# Search over strain along [010] under uniaxial stress for a specified mean nearest-neighbour distance of Ba3Ti2SnO9 (Pmm2)

The question is at which strain along [010] under uniaxial stress the mean nearest-neighbour distance of Ba3Ti2SnO9 (Pmm2) reaches 2.1419 Å, within 0.0004 Å. Calculations with MACE-MPA-0 in MACE are used to answer it. Calculations could be carried out only at the following settings: 0, +1.5, +3 and +4.5 %.

A first calculation was made at +1.5 %. It gave 2.1380 Å. It is known that stretching a crystal usually moves its atoms apart. As the present value is too low, the search moved to +3 %, which gave 2.1409 Å.

The direction was correct but the step too small. Continuing to +4.5 % gave 2.1419 Å. This result falls within the accepted tolerance around the target of 2.1419 Å. No further setting was tested.